### Screening crystals of space group R-3c for a target density of states near the Fermi level

Which of 12 crystals of space group R-3c has a density of states near the Fermi level of 0.99 states/eV per atom, within 0.03 states/eV per atom? The density of states near the Fermi level is calculated with PBEsol in SIESTA, one candidate at a time. The volume per atom of the candidates, from earlier calculations, is as follows.

```
candidate,volume per atom (Å³)
NiBiO3,11.0
Ag2F3,15.3
Cu2Cl3,18.0
Ag2I3,31.0
FeCO3,9.4
NiCl3,18.2
Ag2Cl3,22.5
Ag2Br3,25.7
TiBiO3,12.1
PdF3,12.6
LaCoO3,10.9
VBO3,8.8
```

The choice is guided by earlier results for crystals of space group R-3c, in which a larger volume per atom mostly comes with a higher density of states near the Fermi level.

For the first candidate, Ag2F3, the calculation gives 1.21 states/eV per atom.

The result is above the target. We therefore turn to a crystal with a smaller volume per atom, namely FeCO3 (9.4 Å³), and obtain 0.98 states/eV per atom.

Its value matches the target of 0.99 states/eV per atom within the tolerance, and the search stops after two runs.